The question here is at which biaxial strain in the (0001) plane the density of In4Sb3P (P3m1) reaches 5.553 g/cm³, within 0.010 g/cm³. I answered it with PET-OMAD-S calculations in UPET. Only a fixed set of settings could be run, namely -1.6, -0.8, 0, +0.8 and +1.6 %.

A first run at 0 % resulted in 5.521 g/cm³. It is known that stretching a crystal usually lowers its density. Because the current value was too low, this pointed to -1.6 % as the next setting, and the run there gave 5.647 g/cm³.

Since the target falls between the values at -1.6 % and 0 %, the next run was at -0.8 %, between the two. The result was 5.584 g/cm³. This search found no suitable setting. For the neighbouring settings -0.8 % and 0 %, the results lie on either side of 5.553 g/cm³, each outside the tolerance. I take -0.8 %, at 5.584 g/cm³, as the closest, and linear interpolation suggests about -0.41 %.

All of the calculations discussed above are summarised in the following table in order of execution.

| strain (%) | density (g/cm³) |
|---|---|
| 0 | 5.521 |
| -1.6 | 5.647 |
| -0.8 | 5.584 |